The task is to find, among 13 elemental crystals, one whose Drude plasma energy is 2.6 eV to within 0.2 eV. Each candidate is calculated separately with PBE in VASP 6.6.1. The table below lists the volume per atom of every candidate, taken from earlier calculations.

```
candidate,volume per atom (Å³)
Na (C2/m),36.4
Ti (hcp),17.3
Zr (bcc),22.9
Al (fcc),16.5
Re (fcc),15.0
Ta (bcc),18.3
Ir (hcp),14.6
Mo (bcc),15.8
In (R-3m),28.0
Zr (fcc),23.2
Bi (hcp),31.6
Y (fcc),32.3
Sr (hcp),55.3
```

Earlier results for elemental crystals show that those with a larger volume per atom mostly have a lower Drude plasma energy. This guides the choice.

For the first candidate, Al, the calculation gives 12.5 eV. The value exceeds the target, which points to a crystal with a larger volume per atom. Sr has 55.3 Å³, and its calculation gives 2.5 eV. No further crystals need to be checked, since this one is within the tolerance of the target.